Which of 9 crystals that contain tantalum has a formation energy of −0.66 eV/atom, within 0.08 eV/atom? I calculated the formation energy with PBEsol in VASP 6.6.1, one candidate at a time. For each candidate, the mean nearest-neighbour distance is already known from earlier calculations. I collect these values in the following table.

```
candidate           mean nearest-neighbour distance (Å)
TaCu3As2I2 (Cmm2)                                 2.449
TaTlO3 (Pbcm)                                     1.986
Ta2GeC (P-4m2)                                    2.175
SrTaNO2 (Pmm2)                                    2.131
TaNb2BiO10 (P-4)                                  1.888
TaNbW2 (P2/m)                                     2.770
Ta3Mo3N4 (P4mm)                                   2.157
HfTaNb2Si8 (Imm2)                                 2.517
Ti2TaC2 (P6_3/mmc)                                2.100
```

Among crystals that contain tantalum, earlier results show that those with a larger mean nearest-neighbour distance mostly have a higher formation energy. I used this to guide the choice.

1. For the first candidate, TaTlO3, the formation energy is −2.10 eV/atom.
2. Too low, so I looked for a larger mean nearest-neighbour distance and took TaCu3As2I2 (2.449 Å). The result is −0.09 eV/atom.
3. Too high, so I looked for a smaller mean nearest-neighbour distance and took Ta2GeC (2.175 Å). The result is 0.34 eV/atom.
4. The rule of thumb failed for Ta2GeC, whose result moved away from the target. The mean nearest-neighbour distance is not the only factor, so I went on with the search. Since the result is too high, the next candidate has a smaller mean nearest-neighbour distance. I chose Ti2TaC2 (2.100 Å), which gives −0.70 eV/atom.

This is the crystal sought, with a value that matches −0.66 eV/atom within the tolerance.